The question is which of 8 films that contain tellurium has an electron affinity within 0.03 eV of 4.14 eV. Calculations with RPBE in GPAW are made for one candidate after another. The structures were not relaxed at the level used here. They were relaxed beforehand with PBE.

For each candidate, the band gap is available from earlier calculations. The table that follows gives these values.

```
candidate         crystal structure    film  band gap (eV)
SnPbTe2(110)                 P4/mmm  13.0 Å          0.758
Ge3TeSeS(010)                    Cm   6.0 Å          0.859
Ge2Sn2Te3Se(010)                 Cm   4.3 Å          0.849
AlCuTe2(110)                  I-42d  10.8 Å          0.988
TeO3(100)                      Pnma   7.9 Å          0.587
MgCd2Te3(11-20)                P3m1   7.0 Å          1.855
Pb2TeSe(11-20)                 R-3m   9.0 Å          1.132
InCuTe2(11-20)                 P3m1   8.8 Å          0.302
```

Earlier results for films that contain tellurium show that those with a larger band gap mostly have a smaller electron affinity. This guides the choice of candidates.

The first candidate, AlCuTe2(110), gives 3.97 eV. Since the result is too low, Ge3TeSeS(010) is chosen next for its smaller band gap of 0.859 eV. It yields 4.11 eV. The result meets the target of 4.14 eV within the tolerance. This crystal is the one sought, and the search ends after two runs.